Question: which of 8 crystals that contain europium has a net spin moment per atom of 0.61 μB, within 0.09 μB? The net spin moment per atom is calculated one candidate at a time with PBE in VASP.

Earlier calculations give the mean nearest-neighbour distance of each candidate:

| candidate | mean nearest-neighbour distance (Å) |
|---|---|
| RbEuCl3 (cubic perovskite) | 3.05 |
| EuCu (CsCl type) | 3.13 |
| EuZn2AsP (P3m1) | 2.60 |
| EuZnAlP2 (P2_1/m) | 2.53 |
| Eu3InO (Pm-3m) | 2.73 |
| EuO (rock salt) | 2.53 |
| EuPbS2 (R-3m) | 2.96 |
| EuAl9Co2 (P6/mmm) | 2.51 |

Earlier results for crystals that contain europium show that those with a larger mean nearest-neighbour distance mostly have a larger net spin moment per atom. This guides the choice of the next candidate.

Run 1, EuO: 3.47 μB. Too high. EuAl9Co2, whose mean nearest-neighbour distance is 2.51 Å, is smaller in mean nearest-neighbour distance and gives 0.58 μB. This crystal meets the target within the tolerance. The search stops here.